This search goes through 11 crystals of space group I4mm that contain ruthenium one at a time, calculating the shear modulus with MACE-MPA-0 in MACE, until one reaches 69 GPa within 2 GPa. Values of mean nearest-neighbour distance already calculated for the candidates:

| candidate | mean nearest-neighbour distance (Å) |
|---|---|
| NiCuRu | 2.54 |
| CoPtRuSi6 | 2.38 |
| TiAlRu | 2.61 |
| CoIrRuSi6 | 2.38 |
| CaRu2AsP | 2.52 |
| BaSrRuO4 | 2.19 |
| CoNiRuSi6 | 2.35 |
| CoPdRuSi6 | 2.37 |
| EuGaRu2As | 2.61 |
| AlCoRu | 2.50 |
| TiAl2RuW | 2.65 |

The choice is steered by earlier results for crystals of space group I4mm that contain ruthenium, in which mean nearest-neighbour distance and shear modulus mostly rise together, a larger mean nearest-neighbour distance going with a higher shear modulus.

The first candidate is CoIrRuSi6, and its shear modulus comes out as 31 GPa. Since that is too low, TiAlRu is run next for its larger mean nearest-neighbour distance (2.61 Å). It gives 70 GPa. This crystal is the one sought, and the search ends.